We look for the share of Sc replaced by Y that gives ScN (rock salt) a bulk modulus of 188 GPa, to within 2 GPa. Each run is a PBEsol calculation in SIESTA 5.4.2. For this search, the available settings are 0, 25, 50, 75 and 100 %. Values in between cannot be calculated.

The first run, at 50 %, gives 180 GPa. Too low, then. With one run, the direction is not yet clear. We try 75 % next and get 177 GPa.

That step went the wrong way. So 0 %, on the other side, comes next. It gives 207 GPa. Between 0 % and 50 % the target is crossed. So the next run is at 25 %. It gives 188 GPa. That is close enough to 188 GPa. The search stops after four runs.